Calculations with PET-OMAD-S, run in UPET, are used to locate the biaxial strain in the (0001) plane at which the volume per atom of ZnSnN2 (R3m) comes to 13.30 Å³, with a tolerance of 0.04 Å³. Calculations are available at -2, -1, 0, +1 and +2 % and at no other settings.

Starting at +2 % gives a value of 13.89 Å³. With the current result too high, the next step follows from the fact that stretching a crystal usually gives it more volume. That step is 0 %, and its value is 13.51 Å³. Fitting a straight line to the last two runs gives an estimate of about -1.1 % for the target. With -1 % as the nearest available setting, the result is 13.33 Å³. Thus -1 % is the setting sought, with a value of 13.33 Å³, found after three runs.